At which strain along [001] under uniaxial stress does the density of Mn3Ge (Cu3Au type) reach 8.112 g/cm³, within 0.005 g/cm³? We answer this with calculations using PET-OMat-S in UPET 0.3.1. One practical point before we go on: calculations can be done only at -3, -1.5, 0, +1.5 and +3 %.

At 0 %, the first calculation gives 8.066 g/cm³.

So far the value is too low. Here some physics helps: stretching a crystal usually lowers its density. Following that, we try -3 % and get 8.112 g/cm³.

Good, that lies within the tolerance of the target value. The search ends here.